The task is to find the shear strain between [0001] and [1-100] at which Ru (hcp) has a Fermi velocity of 6.98 ×10⁵ m/s, to within 0.01 ×10⁵ m/s. Each run uses PBEsol in the unnamed plane-wave code. Runs can only be done at 0, +1.12, +2.25 and +3.38 %. Nothing in between is available.

Starting at 0 %, the calculation returns 7.07 ×10⁵ m/s. With the first run at an extreme setting giving too high a value, there was only one way to go, and +2.25 % was run next, giving 6.98 ×10⁵ m/s. This lies within the tolerance, and the search ends.